Screening films with (11-20) faces that contain phosphorus for a wanted ionisation energy

This search covers 12 films with (11-20) faces that contain phosphorus and looks for an ionisation energy of 6.175 eV within 0.040 eV, using PBE0@PBE as implemented in GPAW for one candidate after another. Keep in mind that the geometries were taken from a PBEsol relaxation done beforehand. For each candidate, the band gap is known from earlier calculations and is given in the following table.

| candidate | crystal structure | film | band gap (eV) |
|---|---|---|---|
| InBSbP(11-20) | P3m1 | 5.8 Å | 1.362 |
| Ga3As2P(11-20) | P3m1 | 7.9 Å | 2.353 |
| AlInP2(11-20) | R3m | 4.0 Å | 3.433 |
| GaIn2P3(11-20) | P3m1 | 8.1 Å | 2.635 |
| AlP(11-20) | wurtzite | 3.9 Å | 3.705 |
| Al2InAsP2(11-20) | P3m1 | 8.0 Å | 2.652 |
| AlGa2AsP2(11-20) | P3m1 | 7.8 Å | 2.489 |
| RbBa2PCl2(11-20) | P-6m2 | 4.5 Å | 2.446 |
| Al2GaP3(11-20) | P3m1 | 5.8 Å | 1.753 |
| Mg2PCl(11-20) | P-6m2 | 6.7 Å | 3.131 |
| Zn2PI(11-20) | P3m1 | 6.0 Å | 3.590 |
| Al2GaAs2P(11-20) | P3m1 | 4.0 Å | 3.294 |

Among films with (11-20) faces that contain phosphorus, a larger band gap mostly goes with a higher ionisation energy, according to earlier results. This tells us where to look first. First up is Zn2PI(11-20), with a result of 6.481 eV. Above target, so we go to Al2GaAs2P(11-20), whose band gap is smaller at 3.294 eV. Result: 6.381 eV. Drawing a straight line through the last two points, we expect the target near a band gap of 2.684 eV. So we take Al2InAsP2(11-20) (2.652 eV) and get 6.266 eV. The linear estimate says a band gap of about 2.144 eV. We pick Ga3As2P(11-20), whose band gap of 2.353 eV is the closest available, and obtain 5.835 eV. A straight line through the last two results puts the target at a band gap of about 2.589 eV. Of the candidates left, GaIn2P3(11-20) comes nearest (2.635 eV), and it gives 6.043 eV. Closing this search with no result. The band gap we need lies between 2.635 eV and 2.652 eV, judging from the results and from the rule we used to choose candidates. There is no candidate left untried in that range. Our best result was 6.266 eV, obtained for Al2InAsP2(11-20).